Finding the pressure that gives Si3Ge3Sn2 (P3m1) the wanted volume per atom

The question for this entry: at which pressure does the volume per atom of Si3Ge3Sn2 (P3m1) reach 21.892 Å³, within 0.100 Å³? We answer it with PET-OMAD-S calculations in UPET. Calculations can be done at 0, 2, 4 and 8 GPa, and at no other setting.

Our first setting is 4 GPa. It gives 22.955 Å³. Our last value was too high, and since pressure lowers the volume per atom, we know where to look next. The run at 8 GPa gives 21.953 Å³. That is close enough to 21.892 Å³ to count, so the search ends after two runs.